# Finding the pressure at which Al2B2AsN3 (Pmm2) reaches a target lattice parameter a

At what pressure is the lattice parameter a of Al2B2AsN3 (Pmm2) equal to 3.0204 Å, within 0.0020 Å? We answer with rVV10 runs in the unnamed code. Runs are possible only at 0, 2, 4, 6 and 8 GPa.

The first run, at 2 GPa, gives 3.0284 Å.

Because pressure usually shortens the lattice parameters, a result that is too high calls for 4 GPa next. It gives 3.0199 Å.

This is within the tolerance, and the search stops here, after two runs.

By interpolating between runs, the value 3.0204 Å itself falls at about 3.88 GPa.